This report tracks a search for the biaxial strain in the (10-10) plane that brings the volume per atom of SrGaGeH (P3m1) to 20.38 Å³ within 0.06 Å³, using PBE in GPAW 26.7.0. Calculations can be run at -2, -1, 0, +1 and +2 % and at no other settings.

We start at +1 % and obtain 20.09 Å³. It is known that stretching a crystal usually gives it more volume. With the value too low, the next setting is +2 %, and it gives 20.39 Å³. The target, 20.38 Å³, is met within tolerance. Search complete.